## Target band gap of RbLaO2 (R-3m) by varying the pressure

Using GPAW and HSE06@PBE, we sought the pressure at which the band gap of RbLaO2 (R-3m) comes to 4.79 eV, with a tolerance of 0.02 eV. These calculations use structures relaxed with PBEsol. We can run at 0, 2.5, 5 and 7.5 GPa and at no other setting.

Starting at 0 GPa, we obtain 4.93 eV. With the first run at an extreme setting and its value too high, the search can only continue to one side. 2.5 GPa gives 4.85 eV.

A linear estimate from the last two runs puts the target at about 4.4 GPa, so we run the closest setting, 5 GPa, and get 4.76 eV. Neither 2.5 GPa nor 5 GPa, which are neighbours among the available settings, gives a result within tolerance, although 4.79 eV lies between the two. The nearest result is 4.76 eV, from 5 GPa. Interpolating linearly gives about 4.2 GPa.